Search of crystals of two elements for a given transverse speed of sound

optB88-vdW calculations in SIESTA 5.4.2, one candidate at a time, seek a transverse speed of sound of 1.4 km/s (within 0.2 km/s) among 11 crystals of two elements.

The table lists the mean nearest-neighbour distance of each candidate, as obtained in earlier calculations.

\begin{tabular}{lr}
\hline
candidate & mean nearest-neighbour distance (Å) \\
\hline
SiO2 (P4\_2/mnm) & 1.7848 \\
InP (zinc blende) & 2.5936 \\
ZrN (rock salt) & 2.3034 \\
Mg2Si (antifluorite) & 2.7662 \\
Mg2Sn (antifluorite) & 2.9473 \\
CdTe (zinc blende) & 2.8629 \\
Pt3Pb (Cu3Au type) & 2.9346 \\
TiN (rock salt) & 2.1273 \\
InAs (zinc blende) & 2.6899 \\
HgTe (wurtzite) & 2.8724 \\
PbF2 (fluorite) & 2.5928 \\
\hline
\end{tabular}

In earlier results for crystals of two elements, the transverse speed of sound is mostly lower where the mean nearest-neighbour distance is larger. Candidates are chosen accordingly. Starting with PbF2 gives 1.9 km/s. Too high. Next is InAs, whose mean nearest-neighbour distance is larger at 2.6899 Å, giving 2.1 km/s. Contrary to the rule of thumb, the value for InAs departs from the target. Other factors than mean nearest-neighbour distance matter, and the search goes on. To bring the value down, CdTe with a larger mean nearest-neighbour distance (2.8629 Å) is calculated next: 1.5 km/s. The value falls inside the tolerance, so the search stops with this crystal.